**PtSe2 (CdI2 type): shortest interatomic distance as controlled by biaxial strain in the plane normal to [001]**

The question addressed here is what biaxial strain in the plane normal to [001] gives PtSe2 (CdI2 type) a shortest interatomic distance of 2.514 Å, to within 0.001 Å. Each step is a calculation with r2SCAN+rVV10, carried out in the unnamed plane-wave code. The available settings are limited to -0.93, -0.74, -0.29, 0, +0.55 and +1.31 %.

Run 1 is at 0 % and gives 2.516 Å.

It is known that stretching a crystal usually moves its atoms apart. As the value at this point was too high, -0.93 % was chosen next and returned 2.509 Å.

The last two runs, joined by a straight line, point to about -0.27 %. Taking the nearest available setting, -0.29 %, gives 2.514 Å.

This meets the target within the tolerance, and the search finished after three runs.

Below is a complete list of the runs described in this section, in chronological order.

<table>
<tr><th>strain (%)</th><th>shortest distance (Å)</th></tr>
<tr><td>0</td><td>2.516</td></tr>
<tr><td>-0.93</td><td>2.509</td></tr>
<tr><td>-0.29</td><td>2.514</td></tr>
</table>